Calculations with TASK, performed in GPAW 26.7.0, are used to find the strain along [001] under uniaxial stress that brings the band gap of LuVO4 (I4_1/amd) to 3.845 eV within 0.006 eV. Prior to these calculations, all structures had been relaxed with r2SCAN. The set of settings for which runs are possible is limited to -1.2, 0, +1.2 and +2.4 %.

The search is started at 0 %, which yields 3.800 eV. With the value too low and the direction of change not yet known, a second setting, +1.2 %, is tried. This gives 3.761 eV. Assuming a linear dependence between the last two points, the target would be reached at about -1.4 %. At -1.2 %, the nearest setting available, 3.842 eV is obtained. Since the deviation from 3.845 eV is within the tolerance, this setting was accepted and the search was terminated after three runs.